The target was an ionisation energy of 4.98 eV, within 0.05 eV. The candidates were 12 films that contain cadmium. I calculated one at a time, with WC in SIESTA.

Here is the band gap of each candidate from earlier calculations.

| candidate | crystal structure | film | band gap (eV) |
|---|---|---|---|
| Mg3ZnCd2O6(100) | – | 13 Å, Cd at the surface | 0.54 |
| CdCN2(110) | I-42d | 10.3 Å | 2.44 |
| CdSe(10-10) | – | 11 Å, Se at the surface | 1.24 |
| Cd3TeSe2(10-10) | – | 11 Å, Te at the surface | 0.80 |
| Li2ZnCdP2(11-20) | R3m | 4.2 Å | 1.60 |
| Cd3Se2S(10-10) | – | 11 Å, S at the surface | 1.38 |
| Cd4PbS5(010) | C2/m | 7.8 Å | 0.82 |
| Mg2Cd3O5(110) | – | 9 Å, Mg at the surface | 0.95 |
| CdZnS2(11-20) | P3m1 | 5.9 Å | 2.54 |
| BaCdTe2(110) | – | 10 Å, Cd at the surface | 0.41 |
| CdSn2Te3(10-10) | P-3m1 | 11.6 Å | 0.29 |
| CdS(110) | zinc blende | 8.3 Å | 1.85 |

The choice follows a trend seen for films that contain cadmium: where the band gap is larger, the ionisation energy is mostly higher too.

The first candidate was CdS(110). Its ionisation energy came out at 5.96 eV. That is too high, so I picked a crystal with a smaller band gap: Cd3TeSe2(10-10), at 0.80 eV. It gave 5.01 eV. This one fits, so I stopped here.